**Finding the biaxial strain in the (0001) plane at which Ga4PbTe7 (P-3m1) reaches a target density**

At which biaxial strain in the (0001) plane does the density of Ga4PbTe7 (P-3m1) reach 7.240 g/cm³, within 0.008 g/cm³? Calculations with PBE+D3(BJ) in VASP should answer this. The choice is limited to -4.5, -3, -1.5 and 0 %. Settings in between can't be run.

Run one is at 0 % and yields 7.100 g/cm³. So far the result is too low. We know that stretching a crystal usually lowers its density. That points to −1.5 %, which gives 7.180 g/cm³. Going by a straight line through the last two results, the target should be near −2.6 %. At −3 %, the nearest setting, we get 7.242 g/cm³. That matches 7.240 g/cm³ within the tolerance, so no more runs are needed.